Problem: at which strain along [010] under uniaxial stress does the density of Nb2PtIrMo4 (Pm) reach 12.369 g/cm³, within 0.010 g/cm³? Calculations with r2SCAN in the unnamed plane-wave code answer this. Only the following settings are available for calculation: -1.6, -0.8, 0, +0.8 and +1.6 %.

First run: 0 %, result 12.417 g/cm³. The value so far is too high. Since stretching a crystal usually lowers its density, the next run uses +1.6 %. It gives 12.315 g/cm³. A straight line through the last two runs reaches the target at about +0.75 %. The nearest available setting is +0.8 %, which gives 12.367 g/cm³. The tolerance is met, so no further run is needed.